Screening crystals of space group C222 by formation energy

Here the task is to find, among 9 crystals of space group C222, a crystal with a formation energy of −2.20 eV/atom, within 0.10 eV/atom. The formation energy is calculated in SIESTA with vdW-DF-C09, candidate by candidate.

From earlier calculations, the mean nearest-neighbour distances of the candidates are as follows.

| candidate | mean nearest-neighbour distance (Å) |
|---|---|
| Ti2GeO6 | 1.78 |
| Al6SbAsP4 | 2.43 |
| Hf2GeO6 | 1.84 |
| AuPdSn8 | 2.82 |
| In8AuPd | 2.79 |
| Ga6SbAsP4 | 2.42 |
| Zr2GeO6 | 1.84 |
| In6SbAsP4 | 2.61 |
| ZrGe2SnO8 | 1.95 |

Previous results for crystals of space group C222 show mean nearest-neighbour distance and formation energy rising mostly together, those with a larger mean nearest-neighbour distance having a higher formation energy. This guides the selection. For In8AuPd, the first candidate, the calculated formation energy is −0.13 eV/atom. The value exceeds the target, so the search moves to a smaller mean nearest-neighbour distance, taking ZrGe2SnO8 (1.95 Å). Its result is −2.16 eV/atom. The result agrees with −2.20 eV/atom within the tolerance, which identifies this crystal as the one sought.